We wanted to find the strain along [0001] under uniaxial stress at which the mean nearest-neighbour distance of GaCuO2 (R-3m) came to 1.900 Å, within 0.001 Å, and answered this with MACE-MPA-0 calculations in MACE. Calculations were limited to the settings -0.8, 0, +0.8 and +1.6 %.

The search started with a run at 0 %, which gave 1.909 Å.

The result so far was too high. Since stretching a crystal usually moves its atoms apart, the next run used -0.8 %, which gave 1.900 Å. The value was within the tolerance of the target, which ended the search.